This search looks for the biaxial strain in the (001) plane that brings the in-plane stress of TaWN2 (Cm) to −7.1 GPa. A deviation of up to 1.0 GPa is accepted. All runs use r2SCAN in VASP 6.6.1. Only the settings -1.6, -0.8, +0.8 and +1.6 % were available for the runs.

The starting point is +1.6 %. It gives 7.8 GPa.

The value obtained so far is too high. Since more stretching needs more tensile stress, the search moves to +0.8 %. This run gives 4.1 GPa.

Fitting a straight line to the last two runs points to about −1.62 %. We take −1.6 % as the nearest option. The result is −9.2 GPa.

The runs at −1.6 % and +0.8 % lie on opposite sides of the target. The next setting, −0.8 %, lies between them. It yields −4.4 GPa.

The settings −1.6 % and −0.8 % are neighbours, and their results bracket the target of −7.1 GPa. Both results miss the tolerance. The closest result, −9.2 GPa, comes from −1.6 %. Interpolating linearly between the two gives an estimate of about −1.25 %.